Sought: the share of Si replaced by Sn at which the density of SiGe (zinc blende) reaches 3.82 g/cm³, within 0.09 g/cm³. This is answered by calculations with MACE-MPA-0 in MACE 0.3.16. Runs are restricted to the settings 0, 25, 50, 75 and 100 %.

The search begins at 100 %, which gives 5.58 g/cm³. The result from the first run, made at one end of the settings, is too high. The search is thus confined to one side, and 75 % follows. The value obtained is 5.22 g/cm³. The direction was right, the step too short. The next run, at 25 %, gives 4.41 g/cm³. The step went the right way and fell short, so 0 % is tried next. It gives 3.85 g/cm³. This is within the tolerance of the target, and the search ends.